Which of the 11 crystals of space group Pm has a volume per atom of 13.247 Å³? A result within 0.500 Å³ is accepted, and the volume per atom is obtained for each candidate separately from revTPSS calculations in VASP. The search is guided by the mean atomic mass, which is known for each candidate and given in the table below.

```json
[
  {"candidate": "Fe2CoNiB4", "mean atomic mass (u)": 34},
  {"candidate": "AlIn3SbAsP2", "mean atomic mass (u)": 79},
  {"candidate": "LaLu2YO6", "mean atomic mass (u)": 67},
  {"candidate": "PdIrGe", "mean atomic mass (u)": 124},
  {"candidate": "Ni4SiGe3", "mean atomic mass (u)": 60},
  {"candidate": "CdCu3O4", "mean atomic mass (u)": 46},
  {"candidate": "TiIr2WO8", "mean atomic mass (u)": 62},
  {"candidate": "Pd3Pt2IrGe3", "mean atomic mass (u)": 124},
  {"candidate": "Ge8Sn3C", "mean atomic mass (u)": 79},
  {"candidate": "Al3InSbAsP2", "mean atomic mass (u)": 57},
  {"candidate": "Mg3CdO4", "mean atomic mass (u)": 31}
]
```

For crystals of space group Pm, earlier results indicate that the volume per atom is mostly larger where the mean atomic mass is higher. This trend is used in choosing the next candidate.

For Ni4SiGe3, taken first, the volume per atom comes out as 12.410 Å³. This is too low, so a crystal with a higher mean atomic mass is taken next: TiIr2WO8, whose mean atomic mass is 62 u. It gives 11.011 Å³. The rule of thumb is not followed by TiIr2WO8, whose result lies further from the target. Factors other than the mean atomic mass must therefore play a part, and the search is continued. Since the result falls short of the target, the next candidate should have a higher mean atomic mass. AlIn3SbAsP2 is chosen (79 u), and 27.246 Å³ is obtained. If the last two results are joined by a straight line, the target corresponds to a mean atomic mass of roughly 64 u. Among those not yet calculated, LaLu2YO6 (67 u) is nearest, and the result is 13.276 Å³. Since the target of 13.247 Å³ is met within the tolerance, this crystal is taken as the answer.